### Finding the share of C replaced by Ge that gives SiC (zinc blende) a target lattice parameter a

The question is which share of C replaced by Ge gives SiC (zinc blende) a lattice parameter a of 4.3781 Å, within 0.0600 Å. Runs at several settings with r2SCAN in VASP 6.6.1 answer it. For reference, the available settings are 0, 25, 75 and 100 %, and no others.

The search starts at 100 %, with a result of 5.5449 Å.

A value above the target at the outermost setting leaves settings on one side only. The next, 75 %, yields 5.2423 Å.

The last two points define a straight line that meets the target at about 4 %. At 0 %, the closest available setting, the value is 4.3552 Å.

The result meets the target within the tolerance, which ends the search after three runs.